Tuning the density of states near the Fermi level of ScN (rock salt) by thickness of a film with (110) faces

Goal: a density of states near the Fermi level of 0.28 states/eV per atom for ScN (rock salt), within 0.01 states/eV per atom, by choice of thickness of a film with (110) faces. The runs are done with PBEsol in Quantum ESPRESSO. The calculations can be set up for the following settings and no others: 4.7, 7.9, 11.1 and 14.2 Å.

Starting at 11.1 Å gives 0.07 states/eV per atom. The result falls short of the target. A second run at 4.7 Å is needed to see the trend, and it yields 0.27 states/eV per atom. This falls within the tolerance. The search is complete after two runs.